The aim is to identify which of 14 crystals that contain cobalt has a longitudinal speed of sound of 5.4 km/s, to within 0.1 km/s. The longitudinal speed of sound is calculated with EAM in LAMMPS, one candidate at a time. Values of the mean nearest-neighbour distance, obtained in earlier calculations, are available for all candidates and are given below.

| candidate | structure | mean nearest-neighbour distance (Å) |
|---|---|---|
| Co2Ni2Cu | R-3m | 2.4929 |
| Fe2CoNi | R-3m | 2.5143 |
| Co2Ni2Cu3Pd | Pmm2 | 2.5166 |
| Fe3Co2 | I4/mmm | 2.4543 |
| Co2NiPt | I4/mmm | 2.5482 |
| CoNi6Pt | Fm-3m | 2.5061 |
| Co2Ni4Pt3 | C2/m | 2.5286 |
| FeCoPd4 | Cm | 2.6221 |
| CoAg | NiAs type | 2.7204 |
| Fe4CoPd5 | P4/mmm | 2.6466 |
| CoCu | I4_1/amd | 2.5243 |
| CoCuPt2 | P2/m | 2.6146 |
| Co3Ni2Pt | I4_1/amd | 2.4956 |
| Co2Ni3Cu3 | P-4m2 | 2.5070 |

As earlier results for crystals that contain cobalt show, those with a larger mean nearest-neighbour distance mostly have a lower longitudinal speed of sound, and this relationship informs the order in which candidates are examined. The first candidate is CoNi6Pt, with a longitudinal speed of sound of 5.2 km/s. The result is below the target, which points to a crystal with a smaller mean nearest-neighbour distance. For Fe3Co2, with a mean nearest-neighbour distance of 2.4543 Å, the value obtained is 5.8 km/s. A linear estimate from the last two results puts the target near a mean nearest-neighbour distance of 2.4888 Å. The closest remaining candidate is Co2Ni2Cu (2.4929 Å), which yields 5.4 km/s. The result matches the target of 5.4 km/s within the tolerance, so this crystal is identified as the one sought.